# Adjusting biaxial strain in the (10-10) plane to reach a set volume per atom for SiGe (P3m1)

The volume per atom of SiGe (P3m1) is to be brought to 21.0 Å³ (tolerance 0.1 Å³) by varying the biaxial strain in the (10-10) plane. Each run uses PBEsol in the unnamed plane-wave code. Runs can be set up at -1, 0, +1 and +2 %. Intermediate settings are not possible.

Starting at 0 %, the result is 21.3 Å³.

Current value: too high. Since stretching a crystal usually gives it more volume, the next setting is -1 %. Result: 21.0 Å³.

That meets the target 21.0 Å³ within tolerance. Search stopped after two runs.